The question was which of 12 films that contain nickel reaches a surface energy of 3.0 J/m² within 0.1 J/m², and we answered it by calculating one candidate at a time with LDA in Quantum ESPRESSO.

Earlier calculations give the mean nearest-neighbour distance of each candidate, listed below.

| candidate | crystal structure | film | mean nearest-neighbour distance (Å) |
|---|---|---|---|
| Ni6Pt(100) | C2/m | 9.9 Å | 2.40 |
| NiPd(11-20) | R-3m | 7.9 Å | 2.46 |
| Y2Ni2SiTe(11-20) | R3m | 6.4 Å | 2.47 |
| TiNiCu(110) | I4mm | 10.8 Å | 2.43 |
| NiMo2B2(010) | Immm | 6.7 Å | 2.02 |
| Ni3Mo(100) | Pmmn | 8.3 Å | 2.43 |
| CoNiSi4(11-20) | R-3m | 7.5 Å | 2.28 |
| Fe2Ni(10-10) | CdI2 type | 10.1 Å | 2.31 |
| MnCoNi2(110) | Pmmm | 5.9 Å | 2.38 |
| FeCoNi(100) | Imm2 | 6.0 Å | 2.34 |
| FeNiB2(010) | Amm2 | 7.0 Å | 1.91 |
| MnFe2Ni(110) | P4/mmm | 3.4 Å | 2.39 |

Earlier results for films that contain nickel show that those with a larger mean nearest-neighbour distance mostly have a lower surface energy, which guides the choice among these candidates.

The search began with MnFe2Ni(110), with a result of 3.5 J/m².

Too high, so a larger mean nearest-neighbour distance was needed next. Y2Ni2SiTe(11-20), with a mean nearest-neighbour distance of 2.47 Å, yields 1.5 J/m².

The last two results, taken on a straight line, call for a mean nearest-neighbour distance near 2.41 Å, and the best match remaining, Ni6Pt(100) with 2.40 Å, gives 3.0 J/m².

The target, 3.0 J/m², is thus matched within the tolerance, and the search ends with this crystal after three runs.